# Finding the share of Sn replaced by Sb that gives LaRhSn (P-62m) a chosen formation energy

For LaRhSn (P-62m), the question is which share of Sn replaced by Sb brings the formation energy to -0.916 eV/atom within 0.003 eV/atom. Calculations with MACE-MPA-0 in MACE were used to find out. In practice, runs were possible at the following settings and no others: 0, 33.3, 66.7 and 100 %.

The first run, at 33.3 %, gives -0.940 eV/atom.

The value is below the target, but with only one result the direction is unclear, so I tried 0 % next, which gives -0.915 eV/atom.

This is close enough to -0.916 eV/atom to meet the tolerance, and so the search ended.

If the runs are interpolated, a value of exactly -0.916 eV/atom would occur at roughly 1.3 %.